Which biaxial strain in the (010) plane gives V2CdO6 (C2/m) the wanted minimum direct gap

We look for the biaxial strain in the (010) plane that brings the minimum direct gap of V2CdO6 (C2/m) to 2.58 eV (tolerance 0.01 eV), calculating with r2SCAN+rVV10 in VASP. Before these calculations, all structures had been relaxed with PBEsol. Runs are restricted to 0, +1, +2 and +3 %, and no other settings can be requested.

Starting at 0 %, the result is 2.50 eV.

+1 % is tried next and gives 2.58 eV. It was the only direction left, because the first run used an extreme setting and its value was too low.

That is close enough to the target of 2.58 eV, and no further runs are needed.